**Crystals of four elements: selection by band gap**

Among 10 crystals of four elements, one is sought whose band gap lies within 0.1 eV of 2.1 eV. The band gap is obtained candidate by candidate from HSEsol calculations in VASP 6.6.1. The geometries were taken from an earlier relaxation with PBEsol.

The following table gives the known mean atomic mass of every candidate.

\begin{tabular}{lrr}
\hline
candidate & structure & mean atomic mass (u) \\
\hline
Zr2HfTiO8 & Amm2 & 45 \\
Ba2MnWO6 & Fm-3m & 61 \\
KSnPBr2 & P-6m2 & 70 \\
NaTi2BiO6 & P4mm & 42 \\
Al2Cu3RhO6 & C2/m & 37 \\
Cd2GeSnP4 & I-4 & 68 \\
Al2In2As3P & Pm & 67 \\
AlCu3Rh2O6 & C2/m & 43 \\
La2ScAlO6 & P4/mmm & 45 \\
ZrHfSe2S2 & C2 & 82 \\
\hline
\end{tabular}

Among crystals of four elements, a higher mean atomic mass has mostly gone with a smaller band gap in earlier results, and the choice is guided by this.

The first candidate is NaTi2BiO6, with a band gap of 3.7 eV. The result exceeds the target. The next candidate is therefore Ba2MnWO6, whose mean atomic mass is higher at 61 u, and it yields 2.1 eV. That result is within the tolerance, and this crystal is therefore the one sought.